The task: find the pressure at which the lattice parameter c of FeC5O5 (C2/c) comes to 8.84 Å, within 0.03 Å. The runs use r2SCAN+D3(BJ) in the unnamed code. For this search, the available settings are 0, 1, 2 and 3 GPa. Values in between cannot be calculated.

At 0 GPa, the first run gives 9.10 Å. Here the result is too high. It is known that pressure usually shortens the lattice parameters. Following this, we try 1 GPa. It yields 8.85 Å. Close enough. The target of 8.84 Å is reached, and the search ends after two runs.